Calculations with HSE06+D3 in VASP 6.6.1 are used to find the biaxial strain in the (010) plane at which Sb2Se3 (Pnma) has a volume per atom of 26.77 Å³, within 0.06 Å³. The available settings are limited to -3, -2, -1 and 0 %.

The initial calculation is performed at 0 % and yields 27.59 Å³. Because stretching a crystal usually gives it more volume, and the value so far is too high, the search was moved to −2 %. A value of 26.74 Å³ was found. The result is close enough to 26.77 Å³, so the search is ended. In total, two runs were made.